## Selecting one of the crystals that contain sulfur by volume per atom

The aim is to find which of 16 crystals that contain sulfur has a volume per atom of 19.3 Å³, to within 0.6 Å³. The volume per atom is calculated for one candidate at a time with AM05 in SIESTA 5.4.2.

Each candidate's mean atomic mass is known beforehand and is given in the table below.

```
candidate,structure,mean atomic mass (u)
Cd3TeSeS,Cm,95.98
Al2TeS2,I4_1md,49.14
Cu4AgS4,P-3m1,54.48
Cu4SO,P-43m,50.37
CdCuS2,P3m1,60.02
PbS,rock salt,119.63
Na4SeS,P4/mmm,33.83
HfWS5,I4mm,74.66
SnAs2Te2S2,I-4m2,83.98
Na2SO4,Cmcm,20.29
Mg2InAgS4,I-42m,49.94
CuBiS2,R3m,84.16
Rb2GeS3,C2/m,56.62
Li2TaNbS6,R3,48.01
TiSF2,P4/mmm,29.48
Al5CuS8,F-43m,32.50
```

Earlier results for crystals that contain sulfur show that those with a higher mean atomic mass mostly have a larger volume per atom, and this guides the choice of candidates.

1. First to be calculated is CuBiS2, with a volume per atom of 23.2 Å³.
2. This is too high, so a crystal with a lower mean atomic mass comes next: CdCuS2, whose mean atomic mass is 60.02 u. It gives 20.8 Å³.
3. A straight line through the two most recent results gives an estimated mean atomic mass of 44.93 u for the target. Li2TaNbS6, whose mean atomic mass of 48.01 u is the nearest available, gives 19.3 Å³.

This meets the target of 19.3 Å³ to within tolerance, and the search among the crystals ends.